The question is which of 12 crystals that contain phosphorus has a minimum optical phonon frequency of 47.77 cm⁻¹, within 3.00 cm⁻¹. I calculated candidates one at a time using r2SCAN in VASP 6.6.1. Earlier calculations already give the mean nearest-neighbour distance for all candidates. Here they are:

| candidate | structure | mean nearest-neighbour distance (Å) |
|---|---|---|
| In2PN | P-4m2 | 2.304 |
| Al3As2P | Imm2 | 2.401 |
| GaIn2SbP2 | Imm2 | 2.478 |
| CsCdP | P4/nmm | 3.016 |
| Al2SbP | P3m1 | 2.454 |
| BP | R-3m | 1.867 |
| Cu3PSe4 | P-43m | 2.349 |
| AlIn3As2P2 | Pmm2 | 2.496 |
| GaP | P4_2/mnm | 2.341 |
| Cs4CdAsP | R3m | 3.135 |
| InBSbP | R3m | 2.198 |
| In4BiP3 | P-43m | 2.626 |

In earlier results for crystals that contain phosphorus, the minimum optical phonon frequency is mostly lower when the mean nearest-neighbour distance is larger. This trend guides the choice. First candidate: Al3As2P, with 104.05 cm⁻¹. Above the target, so I went to a larger mean nearest-neighbour distance. In4BiP3 (2.626 Å) gives 47.61 cm⁻¹. This is the crystal I was looking for, so the search ends here.